Goal of this workflow: a volume per atom of 15.46 Å³ (within 0.01 Å³) for Pd2Pt (I4/mmm), reached by adjusting the strain along [100] under uniaxial stress. Each run is a SevenNet-0 calculation in SevenNet. Calculations are possible at -2, -1, 0, +1 and +2 %, and at no other settings.

Running at +2 % first, we obtain 15.60 Å³.

So far the value is too high, and stretching a crystal usually gives it more volume. That points to +1 % as the next setting, and it gives 15.57 Å³.

Going by a straight line through the two latest results, the target should be at roughly -2.7 %. So we take -2 %, the nearest available, and obtain 15.46 Å³.

This meets the target within the tolerance. The search took three runs in total.

The table below lists every run described above, in the order they were carried out.

```
strain (%)  volume per atom (Å³)
2                          15.60
1                          15.57
-2                         15.46
```